The question addressed is which of 11 crystals that contain tungsten has a transverse speed of sound of 4.539 km/s, within 0.080 km/s. The transverse speed of sound is calculated one candidate at a time with PET-OMAD-S in UPET. The following table gives the mean atomic mass, already known, for each candidate.

| candidate | mean atomic mass (u) |
|---|---|
| TaW3Si8 (C2/m) | 80 |
| WO3 (Cmcm) | 58 |
| Ti2WN3 (I4/mmm) | 54 |
| NiW3 (Cu3Au type) | 153 |
| NbAlWC (P6_3mc) | 79 |
| TaWMoN3 (P3m1) | 84 |
| HfWO4 (Pc) | 71 |
| WMo2O9 (Cmmm) | 43 |
| W2Mo (I4/mmm) | 155 |
| TaWMo2N4 (Pmm2) | 77 |
| W3Si5Ge (Cm) | 85 |

For crystals that contain tungsten, it is known from earlier results that a higher mean atomic mass mostly goes with a lower transverse speed of sound. Candidates are chosen with this in mind.

A first calculation was made for NbAlWC, giving 3.364 km/s.

The value is too low. The search moves to a lower mean atomic mass. For WMo2O9, with 43 u, the result is 4.678 km/s.

Drawing a straight line through the last two results gives a mean atomic mass of about 47 u for the target. Among those left, Ti2WN3 (54 u) is nearest, and it yielded 3.650 km/s.

At this stage the search is considered complete, with no crystal found. The results so far, read together with the search rule, point to a mean atomic mass between 43 u and 54 u. No untried candidate is located in that range. Of all the results, the one for WMo2O9 came closest, at 4.678 km/s. The total effort amounted to three runs.